# Setting the density of Hf3Te2 (I4/mmm) with the biaxial strain in the (001) plane: a worked example

The target is a density of 10.841 g/cm³ for Hf3Te2 (I4/mmm). A deviation of up to 0.030 g/cm³ is acceptable. We change the biaxial strain in the (001) plane and calculate with r2SCAN+D3(BJ) in the unnamed plane-wave code. Only the following settings can be chosen for a run: -1.2, 0, +1.2 and +2.4 %.

Let us start with 0 %. The result is 10.667 g/cm³. The current value is too low. Here the physics helps, since stretching a crystal usually lowers its density. The next setting is therefore −1.2 %. It gives 10.850 g/cm³. The result is close enough to the target of 10.841 g/cm³. We can stop the search now. For a finer answer, interpolate between the runs. This gives about −1.14 % for exactly 10.841 g/cm³.